## Screening of crystals that contain aluminium for a target value of minimum direct gap

Among 12 crystals that contain aluminium, a crystal with a minimum direct gap of 1.293 eV ± 0.100 eV is sought. Candidates are calculated one after another using SIESTA 5.4.2 at the WC level. The candidates and their previously known mean atomic masses are as follows.

```
candidate         mean atomic mass (u)
La2ScAlO6 (C2/m)                    45
TaAlO4 (Cmmm)                       45
GaAlN2 (P-4m2)                      31
Al3InP4 (Amm2)                      40
Al2GaIn2P5 (Cm)                     51
AlAgO2 (R-3m)                       42
AlAgS2 (R-3m)                       50
AlAgSe2 (R-3m)                      73
AlCdS2Cl (P2/m)                     48
AlInSbP (P-4m2)                     74
Y2AlInN4 (P3m1)                     47
LaYAl2O6 (Imm2)                     38
```

Among crystals that contain aluminium, a higher mean atomic mass has mostly been found together with a smaller minimum direct gap in earlier results, and the search is guided accordingly. A first calculation for TaAlO4 gave a minimum direct gap of 1.772 eV. To bring the value down, the search moved to a higher mean atomic mass: AlAgS2, with 50 u, gave 1.948 eV. This step, with AlAgS2, went the wrong way despite the rule of thumb, and the mean atomic mass alone clearly does not settle the matter. The search is continued. Since the value was above the target, AlAgSe2 was tried next, with a higher mean atomic mass of 73 u. The result was 1.247 eV. This crystal reproduces 1.293 eV within the tolerance and is therefore the one that was looked for.